This search looks for a crystal among 11 crystals with the rutile structure whose lattice parameter c comes to 3.1037 Å, to within 0.0300 Å. Each is calculated in turn with vdW-DF-C09 in SIESTA. The table lists the known mean atomic mass of each candidate.

\begin{tabular}{lr}
\hline
candidate & mean atomic mass (u) \\
\hline
MgF2 & 20.77 \\
MgH2 & 8.77 \\
RuO2 & 44.36 \\
SnO2 & 50.24 \\
SiO2 & 20.03 \\
CrBr2 & 70.60 \\
FeBr2 & 71.88 \\
SrBr2 & 82.48 \\
OsO2 & 74.08 \\
GeSe2 & 76.86 \\
MnBr2 & 71.58 \\
\hline
\end{tabular}

The choice follows a trend seen before in crystals with the rutile structure. A higher mean atomic mass there mostly means a larger lattice parameter c. First candidate: SnO2. Lattice parameter c: 3.2754 Å. Result too high. Next candidate RuO2, mean atomic mass 44.36 u, lower than before. Result 3.1141 Å. That matches the target of 3.1037 Å, so this crystal is the answer. Search closed after two runs.